# Finding a target effective hole mass among crystals of four elements

The task was to find a crystal with an effective hole mass of 1.2 mₑ, within 0.1 mₑ, among 9 crystals of four elements. Calculations used LDA in CP2K, one crystal after another. We did not relax the structures here. That had been done earlier with PBEsol.

The band gap of every candidate was already known from earlier calculations. Here they are.

| candidate | structure | band gap (eV) |
|---|---|---|
| YAlGa2N4 | P-42m | 1.51 |
| Na5YSe2S2 | P2_1 | 2.31 |
| Zn3Cd2SeS4 | R3m | 1.04 |
| Ga5SbAs2P2 | Cm | 0.34 |
| Ga4InAs2P3 | Cm | 0.60 |
| Ga2InBiO6 | R3 | 1.49 |
| AlGa2In2N5 | Imm2 | 0.93 |
| YScAl2O6 | P-3m1 | 3.89 |
| YSc2Ga3N6 | P3m1 | 0.66 |

The choice followed earlier results for crystals of four elements. In these, the effective hole mass was mostly larger where the band gap was larger. We started with Ga4InAs2P3. It gave 0.1 mₑ. Below the target. A crystal with a larger band gap was needed. We took Na5YSe2S2 (2.31 eV), which gave 1.7 mₑ. From the last two results, a straight line pointed to a band gap near 1.78 eV. We took YAlGa2N4, whose band gap was 1.51 eV. It gave 1.2 mₑ. The crystal matched the target. We stopped here.